This search determines the biaxial strain in the (100) plane that gives Sr2ZrSnO6 (I4/m) a mean nearest-neighbour distance of 2.1762 Å within 0.0010 Å. Each run is a PBEsol calculation in VASP 6.6.1. Only the following settings can be computed: -0.75, 0, +0.75 and +1.5 %.

The search begins at -0.75 %, which gives 2.1593 Å.

So far the result is too low. It is known that stretching a crystal usually moves its atoms apart. This points to +0.75 % as the next setting, and it gives 2.1766 Å.

This is within the tolerance, and the search ends here.

The exact target of 2.1762 Å lies at about +0.715 % when interpolated between the runs.